### Screening of films that contain oxygen for a target electron affinity

This search looked for a crystal among 11 films that contain oxygen with an electron affinity of 4.944 eV, within 0.100 eV. The electron affinity was computed one candidate at a time, with LDA in SIESTA. The atomic positions and cell shapes came from an earlier relaxation with PBE. For each candidate, the band gap was known from earlier calculations. The values were as follows.

<table>
<tr><th>candidate</th><th>crystal structure</th><th>film</th><th>band gap (eV)</th></tr>
<tr><td>MgZnO2(11-20)</td><td>P3m1</td><td>8.2 Å</td><td>2.132</td></tr>
<tr><td>LiTaO3(11-20)</td><td>R3c</td><td>7.8 Å</td><td>2.899</td></tr>
<tr><td>HfNbO4(010)</td><td>Pmmn</td><td>7.2 Å</td><td>0.161</td></tr>
<tr><td>CaZrO3(100)</td><td>Pnma</td><td>11.6 Å</td><td>3.847</td></tr>
<tr><td>KCaCO3F(11-20)</td><td>P-6m2</td><td>5.2 Å</td><td>4.184</td></tr>
<tr><td>HfWO4(100)</td><td>P-1</td><td>5.0 Å</td><td>0.351</td></tr>
<tr><td>Ta2O5(010)</td><td>Pmmn</td><td>6.6 Å</td><td>1.735</td></tr>
<tr><td>ScAlO3(11-20)</td><td>R3c</td><td>5.1 Å</td><td>3.609</td></tr>
<tr><td>ZrO2(100)</td><td>Pca2_1</td><td>8.0 Å</td><td>3.539</td></tr>
<tr><td>Li2IrReO6(11-20)</td><td>R-3</td><td>5.1 Å</td><td>0.328</td></tr>
<tr><td>InGaZnO4(11-20)</td><td>R3m</td><td>5.0 Å</td><td>1.093</td></tr>
</table>

Since earlier results for films that contain oxygen mostly paired a larger band gap with a smaller electron affinity, this was used to decide which candidate to try.

1. The first candidate was KCaCO3F(11-20), with a calculated electron affinity of 1.527 eV.
2. To bring the value up, a candidate with a smaller band gap was needed. The choice was Li2IrReO6(11-20), at 0.328 eV, and its result was 4.937 eV.

This matched the target of 4.944 eV, and the search was stopped.